In this exercise we look among 8 crystals that contain scandium for one with an effective electron mass of 0.969 mₑ, within 0.030 mₑ. The effective electron mass is calculated for one candidate at a time with rSCAN in VASP 6.6.1. The crystal structures used here had been relaxed beforehand with PBEsol.

From earlier calculations we know the minimum direct gap of each candidate, and these values are collected in the table that follows.

```
candidate          minimum direct gap (eV)
ScAl2BiO6 (P-3m1)                      2.9
La5ScO9 (R3)                           4.3
YSc4In2N7 (Cm)                         1.3
Sc2GaInO6 (P-3m1)                      2.8
LaYSc2O6 (I-42m)                       3.8
Sc3C2Cl (P-3m1)                        0.7
ScAl3O6 (R3)                           5.9
Sc2SO2 (P6_3/mmc)                      3.1
```

For crystals that contain scandium, earlier results suggest that a larger minimum direct gap mostly goes with a larger effective electron mass. This trend helps us decide which candidate to try next.

As a first candidate we take YSc4In2N7, which gives 0.403 mₑ. The result lies below the target. Following the rule of thumb, we pick a crystal whose minimum direct gap is larger, namely Sc2GaInO6 (2.8 eV), and obtain 0.316 mₑ. Contrary to the rule of thumb, Sc2GaInO6 takes us further from the target. Clearly the minimum direct gap does not decide everything, and the search goes on. Because the value is below the target, we look for a larger minimum direct gap and take La5ScO9 (4.3 eV). Its result is 1.087 mₑ. From the last two results, a linear estimate gives a minimum direct gap of roughly 4.1 eV. Among the candidates left, LaYSc2O6 is nearest with 3.8 eV. The result is 0.953 mₑ. This matches the target of 0.969 mₑ, so the search stops after four runs.